Which of 10 crystals that contain oxygen has a band gap of 5.027 eV, within 0.200 eV? To answer this, candidates are calculated one after another using PBE in VASP.

The candidates and their mean nearest-neighbour distance, as obtained in earlier calculations, are tabulated below.

```
candidate    structure  mean nearest-neighbour distance (Å)
InBO3             R-3c                                 1.55
MgBe3O4             Cm                                 1.69
SnSiO4            Pmma                                 1.72
La4P2O3          P-6m2                                 2.57
NaLiH4Cl2O2       Cmcm                                 1.47
HfSnO4        I4_1/amd                                 1.98
LiNbO3            C2/m                                 1.97
ScBO3             Pmmn                                 1.48
HfFe2PbO6          R32                                 2.01
AlPO4           C222_1                                 1.57
```

The choice is guided by earlier results for crystals that contain oxygen, in which a larger mean nearest-neighbour distance usually accompanies a smaller band gap.

First to be calculated is HfSnO4, with a band gap of 2.404 eV. This is too low, so a crystal with a smaller mean nearest-neighbour distance comes next: InBO3, whose mean nearest-neighbour distance is 1.55 Å. It gives 2.631 eV. Since the result is below the target, NaLiH4Cl2O2 is chosen next for its smaller mean nearest-neighbour distance of 1.47 Å. Its result is 5.149 eV. This meets the target of 5.027 eV to within tolerance, and the search among the crystals ends.